Which of 14 films that contain manganese has a surface energy of 0.89 J/m², within 0.08 J/m²? I calculated the surface energy with SevenNet-0 in SevenNet 0.13.0, one candidate at a time. The following table shows, for every candidate, the mean nearest-neighbour distance known from earlier calculations.

| candidate | crystal structure | film | mean nearest-neighbour distance (Å) |
|---|---|---|---|
| MnCo2Ni(110) | Pmm2 | 4.1 Å | 2.405 |
| MnFeCo2(110) | P4mm | 3.4 Å | 2.390 |
| VMn2Al(110) | Heusler | 6.1 Å | 2.475 |
| MnCoB2(100) | Pmn2_1 | 4.5 Å | 1.932 |
| MnBi(10-10) | NiAs type | 11.2 Å | 2.842 |
| MnB(001) | Pnma | 4.1 Å | 1.918 |
| MnCo(11-20) | WC type | 4.9 Å | 2.427 |
| MnCoGe(11-20) | P6_3/mmc | 8.2 Å | 2.426 |
| MnFeNiPd(110) | P4mm | 7.6 Å | 2.488 |
| MnFeB8(110) | P2/m | 5.0 Å | 1.752 |
| VMnAlB2(010) | Amm2 | 4.4 Å | 2.016 |
| LaMnAs(100) | P4/nmm | 6.0 Å | 2.674 |
| Na2MnCl4(010) | Pbam | 6.0 Å | 2.562 |
| MnRhSb(110) | half-Heusler | 4.2 Å | 2.579 |

For films that contain manganese, earlier results indicate that a larger mean nearest-neighbour distance mostly goes with a smaller value of surface energy, and I chose the candidates with this in mind. For the first candidate, MnFeCo2(110), the surface energy is 1.80 J/m². Since the result is too high, the next candidate has a larger mean nearest-neighbour distance. I chose LaMnAs(100) (2.674 Å), which gives 0.86 J/m². I therefore take this crystal as the answer to the search, after two runs in total.